Our question: at what number of layers does the electron affinity of PbO (P4/nmm) reach 2.486 eV, within 0.040 eV? We answer it with r2SCAN+rVV10 calculations in the unnamed code. Keep in mind that we cannot pick any setting we like. Runs exist for 1, 2, 3 and 4 layers and nothing else.

We start at 2 layers. The result is 2.217 eV. That is too low. One run does not tell us which way to go. So we make a second run, at 3 layers. It gives 2.493 eV. That is within the tolerance, so the search ends.